Among 11 films with (100) faces, one with an ionisation energy of 5.44 eV is wanted. Results within 0.05 eV count as a match. The ionisation energy comes from WC calculations in SIESTA 5.4.2, done for one candidate after another. The structures used here come from an earlier relaxation with PBEsol. We begin with known values. The following table gives the band gap of each candidate from earlier calculations.

| candidate | crystal structure | film | band gap (eV) |
|---|---|---|---|
| LiSiNO(100) | Pca2_1 | 10.4 Å | 3.61 |
| Cd3Te2Se(100) | Imm2 | 6.8 Å | 1.70 |
| Ga3Sb2As(100) | Imm2 | 8.4 Å | 0.78 |
| PdSeS(100) | Pca2_1 | 5.8 Å | 0.72 |
| Si5C(100) | Imm2 | 3.5 Å | 0.84 |
| GaIn4Sb5(100) | Imm2 | 4.6 Å | 1.14 |
| HfO2(100) | Pca2_1 | 10.4 Å | 4.06 |
| Al5As3P2(100) | I-4m2 | 4.0 Å | 1.96 |
| Y10S2O13(100) | – | 11 Å, S at the surface | 2.17 |
| Y10Se2O13(100) | – | 11 Å, Se at the surface | 1.22 |
| SrHf2PbO6(100) | I-42m | 5.7 Å | 3.81 |

Among films with (100) faces, a larger band gap mostly goes with a higher ionisation energy. This is known from earlier results. It helps us choose the next candidate.

The search begins with Si5C(100). Its ionisation energy is 5.08 eV.

The last result is below the target. So I looked for a larger band gap. Cd3Te2Se(100) has a band gap of 1.70 eV and gives 5.39 eV.

This crystal meets the target. No further candidates need to be checked.